I search 11 crystals that contain oxygen for a shear modulus of 64 GPa, within 4 GPa. Each candidate gets its own PBEsol calculation in VASP. Earlier calculations give the formation energy for each candidate, listed below.

```
candidate,structure,formation energy (eV/atom)
SrCaO2,R-3m,-2.9241
NaAuO,Cmme,-0.7423
Sr2CaMoO6,Fm-3m,-2.7340
K2HgO2,I4/mmm,-1.1151
Sr2ZrTiO6,P4/m,-3.3177
NaAgH2O2,Pma2,-0.9393
Ti2SnPbO6,I4mm,-2.4056
RbO2,I4/mmm,-0.8581
Cs3AgO,P6_3/mmc,-0.6139
TeO3,R-3c,-0.9446
Sr2ScNbO6,Amm2,-3.1899
```

For crystals that contain oxygen, earlier results show the shear modulus mostly falling as the formation energy rises. I use this to pick the next candidate.

I start with Sr2CaMoO6, which gives 38 GPa. The value is too low. Next is Sr2ZrTiO6, with a lower formation energy of -3.3177 eV/atom, and it gives 102 GPa. From the last two results, a straight line gives about -2.9711 eV/atom for the formation energy. I take SrCaO2 (-2.9241 eV/atom), the nearest candidate left, and get 67 GPa. This lies within the tolerance, so the search ends with this crystal after three runs.